### A screen of crystals that contain molybdenum for a chosen formation energy

This search asks which of 9 crystals that contain molybdenum reaches a formation energy of -1.08 eV/atom, within 0.02 eV/atom. The formation energy is computed for a single candidate at each step, with PBE+D3(BJ) in VASP.

Earlier calculations give the mean nearest-neighbour distance of each candidate, listed below.

```
candidate    structure  mean nearest-neighbour distance (Å)
VMoTeS3         Pmn2_1                                2.413
NbMoS4              Cm                                2.416
Mo3SnSe8          Imm2                                2.554
Nb2Mo2Se5S3       P3m1                                2.498
VW2MoS8           P3m1                                2.388
NbMoSe4           Pmma                                2.549
NbWMo2Se5S3         Pm                                2.462
ReMoS4            Pmma                                2.388
Mo2TeSe3        Pmc2_1                                2.558
```

Earlier results give us a hint for crystals that contain molybdenum. Those whose mean nearest-neighbour distance is larger mostly have a formation energy that is higher, so we pick candidates with that in mind.

1. The first candidate is Nb2Mo2Se5S3, with a formation energy of -0.86 eV/atom.
2. Since the result is above the target, we pick a crystal with a smaller mean nearest-neighbour distance, namely NbMoS4 (2.416 Å). It gives -1.08 eV/atom.

That meets the target of -1.08 eV/atom, and this crystal is the one we were after.